### Worked example: the pressure at which ZrWN2 (P4/mmm) reaches a given lattice parameter a

At what pressure does the lattice parameter a of ZrWN2 (P4/mmm) reach 3.1418 Å, to within 0.0008 Å? We answer this with calculations using PET-OMat-S in UPET. Only the settings 0, 1.5, 3 and 4.5 GPa can be computed. Intermediate values are not available.

The first run, at 0 GPa, gives 3.1569 Å. As the current value is too high and pressure usually shortens the lattice parameters, the search moves to 1.5 GPa. This gives 3.1516 Å.

Drawing a straight line through the two most recent results, we expect the target near 4.3 GPa. We therefore run at 4.5 GPa, the closest setting to hand, and obtain 3.1415 Å. The value is now close enough to 3.1418 Å, and no further runs are needed.